The question addressed here is what pressure gives Cu3Pt (Cu3Au type) a mean nearest-neighbour distance of 2.625 Å, allowing a deviation of 0.002 Å. It is answered by calculations with PBE in VASP 6.6.1. Runs can be carried out at 0, 2.5, 5 and 7.5 GPa and at no other settings.

Starting at 0 GPa, the calculation returns 2.637 Å. So far the value is too high. It is known that pressure usually brings the atoms closer together. The search therefore continues with 2.5 GPa, and the result is 2.625 Å. As this lies within the tolerance around the target value, 2.625 Å, the search stops here after two runs.